We now ask at which biaxial strain in the (0001) plane the density of states near the Fermi level of Si3Ge4Pb (P3m1) reaches 0.20 states/eV per atom, to within 0.01 states/eV per atom, and we answer this with calculations using PBEsol in VASP 6.6.1. The only settings at which we can run the calculation are -4.5, -3, -1.5 and 0 %.

We begin at 0 %, where the calculation yields 0.16 states/eV per atom. A value that is too low at an end of the range tells us which way to go, since settings exist on one side only. The next step is -1.5 %, and this run gives 0.18 states/eV per atom.

A straight line through the last two runs reaches the target at about -3.0 %. The nearest available setting is -3 %, which gives 0.21 states/eV per atom. That falls within the tolerance, so no further runs are needed, and the search is complete after three runs.